Identifying, among crystals of three elements, a crystal of given density

This search looks for a crystal with a density of 6.6 g/cm³, within 0.2 g/cm³, among 12 crystals of three elements. Each candidate is calculated separately with r2SCAN+rVV10 as implemented in the unnamed plane-wave code. For each candidate, the mean atomic mass is known in advance. The values are as follows.

| candidate | structure | mean atomic mass (u) |
|---|---|---|
| In3BN4 | P3m1 | 51.4 |
| ZrRuP | Pnma | 74.4 |
| CoSnO3 | R-3 | 45.1 |
| ZnSiO3 | R-3 | 28.3 |
| NiPdSi4 | R-3m | 46.2 |
| ZrTi5N6 | C2/m | 34.6 |
| PtSeO | P3m1 | 96.7 |
| B3P2N | Cmcm | 18.1 |
| PdSeS | P2_1/c | 72.5 |
| HfGeO4 | P6_3mc | 52.5 |
| Sn3PbO8 | Cmmm | 57.6 |
| SnPb3O4 | I4mm | 100.5 |

The selection relies on a trend seen in earlier results for crystals of three elements: a higher mean atomic mass mostly accompanies a higher density. The first candidate is PtSeO, with a calculated density of 10.7 g/cm³. The result is too high. The next candidate therefore has a lower mean atomic mass: In3BN4, at 51.4 u, which gives 6.5 g/cm³. With this result the target of 6.6 g/cm³ is met within the tolerance, and the search among the crystals ends here.